**Setting the density of SiS2 (Ibam) by adjustment of the share of S replaced by Te**

We seek the share of S replaced by Te at which SiS2 (Ibam) attains a density of 1.974 g/cm³, within 0.100 g/cm³, using optPBE-vdW calculations in VASP. Calculations are, however, available only at 0, 25, 50, 75 and 100 %, so the answer must be drawn from these settings alone.

Starting at 25 %, one obtains 2.655 g/cm³.

The value exceeds the target. Since one run alone does not reveal the direction of change, a further calculation is performed at 75 %, yielding 3.754 g/cm³.

Since the previous step led away from the target, the setting is taken to 0 % on the other side, where the result is 1.999 g/cm³.

After three runs, the setting 0 % yields 1.999 g/cm³, which satisfies the target of 1.974 g/cm³.